**Screening crystals that contain silicon by band gap**

Which of 11 crystals that contain silicon has a band gap of 0.47 eV, within 0.10 eV? You calculate the band gap for one candidate at a time with LDA in VASP. Before these calculations, another method, PBE, relaxed the structures. The table gives the mean atomic mass, already known, for every candidate.

\begin{tabular}{lr}
\hline
candidate & mean atomic mass (u) \\
\hline
Si3GeC2S2O2 (P1) & 28 \\
Si5Ge (Imm2) & 36 \\
ZrHfSi2O8 (Cmm2) & 38 \\
HfTa3Si4 (Pmm2) & 104 \\
SiPb (wurtzite) & 118 \\
Y2Si2O7 (C2/m) & 31 \\
Zr3Si2 (P4/mbm) & 66 \\
Si3SnO8 (Immm) & 28 \\
Pd6SiGe2 (P3) & 90 \\
WSi2C3 (Imm2) & 46 \\
GeSiC2 (R3m) & 31 \\
\hline
\end{tabular}

Earlier results for crystals that contain silicon show that a higher mean atomic mass mostly goes with a smaller band gap. We use this to choose the next candidate.

1. First you compute Si3SnO8 and get 3.24 eV.
2. Too high, so you choose Pd6SiGe2, whose mean atomic mass is higher at 90 u. The calculation gives 0.00 eV.
3. Too low, so you choose Zr3Si2, whose mean atomic mass is lower at 66 u. The calculation gives 0.00 eV.
4. To raise the value, you take WSi2C3, with a lower mean atomic mass (46 u), and obtain 0.00 eV.
5. The result lies below the target. You move to a lower mean atomic mass and pick Si5Ge (36 u), which yields 0.48 eV.

The value is close enough to 0.47 eV, so this crystal is the answer.